The task is to find which of 9 crystals of space group C2 has a minimum direct gap of 6.110 eV, within 0.090 eV. For this, the minimum direct gap of one candidate after another is calculated with LDA, using Quantum ESPRESSO 7.5. The structures were not relaxed in these calculations. They had already been relaxed with PBE.

The table below gives the known mean atomic mass of all candidates.

```
candidate  mean atomic mass (u)
Si2SnCO8                  26.24
SiCO4                     17.35
SnCO4                     32.45
Si3Ge3N8                  29.59
Si2GeO6                   24.98
Li4TaSbO6                 35.54
Y2TaNbO8                  48.30
Li4NbSbO6                 28.20
GeCO4                     24.77
```

The choice of candidates can be guided by earlier results for crystals of space group C2. In those, the minimum direct gap was mostly smaller when the mean atomic mass was higher. The first candidate is SnCO4, for which a minimum direct gap of 2.181 eV is obtained. The result lies below the target. For this reason SiCO4 is taken next, as its mean atomic mass is lower (17.35 u). A value of 6.128 eV is obtained. Since the result is close enough to the target, 6.110 eV, this crystal is taken as the answer.